Search for the pressure that gives MnSi (P2_13) a target volume per atom

The question is at which pressure the volume per atom of MnSi (P2_13) reaches 11.43 Å³, within 0.03 Å³. Calculations with PBE in the unnamed plane-wave code answer it. Calculations can be performed at -2, -1, 0, 0.9, 2.1, 4.5, 9, 15, 22.5, 30 and 45 GPa and at no other setting.

At 30 GPa, the first run gives 10.28 Å³. The last result was too low. It follows from physics that pressure lowers the volume per atom. The search accordingly proceeds to 22.5 GPa. The run gives 10.53 Å³. A straight line through the last two runs reaches the target at about -4.50 GPa. The nearest available setting is -2 GPa. It gives 11.64 Å³. By a straight line through the last two points, the target lies near 2.64 GPa. 2.1 GPa is the nearest setting available. It yields 11.41 Å³. This lies within the tolerance. The search ends after four runs.